Fermi velocity among crystals of space group Cmmm

The target is a Fermi velocity of 4.6 ×10⁵ m/s, within 0.2 ×10⁵ m/s, among 13 crystals of space group Cmmm. Each candidate is calculated in turn with r2SCAN, using VASP. The geometries used here come from an earlier relaxation with PBE. The mean atomic mass of each candidate is already known:

| candidate | mean atomic mass (u) |
|---|---|
| Fe2NiPt | 91.4 |
| InAu | 155.9 |
| TaMo3 | 117.2 |
| CoRu | 80.0 |
| HfW | 181.2 |
| NiCu2Pt | 95.2 |
| HfTaSi2 | 103.9 |
| NbMo3 | 95.2 |
| V3Mn | 51.9 |
| ZnAg3 | 97.2 |
| CoNiCu2 | 61.2 |
| NiCu | 61.1 |
| FeCo2Ni | 58.1 |

For crystals of space group Cmmm, earlier results show that the Fermi velocity is mostly higher where the mean atomic mass is higher. This rule guides which candidate comes next.

The first candidate is TaMo3, with a Fermi velocity of 7.0 ×10⁵ m/s. With the result too high, CoRu is chosen for its lower mean atomic mass of 80.0 u. It returns 4.8 ×10⁵ m/s. The search ends here, since this crystal meets the target of 4.6 ×10⁵ m/s.